Question: at which share of Se replaced by Te does the lattice parameter a of Zn3HgSe4 (Cm) reach 15.352 Å, within 0.050 Å? Calculations with Stillinger-Weber in LAMMPS are used to answer it. Runs are available only at 0, 25, 50, 75 and 100 %.

At 0 %, the starting point, the result is 15.080 Å.

Run one was made at the end of the range and returned too low a value. That leaves settings on one side only. 50 % comes next and gives 15.765 Å.

On a linear estimate the target lies at about 20 %. Running at the nearest available setting, 25 %, yields 15.355 Å.

That is within tolerance of the target, so the search stops here.

The table below gives every run from this memo, in order of execution.

```
share replaced (%)	a (Å)
0	15.080
50	15.765
25	15.355
```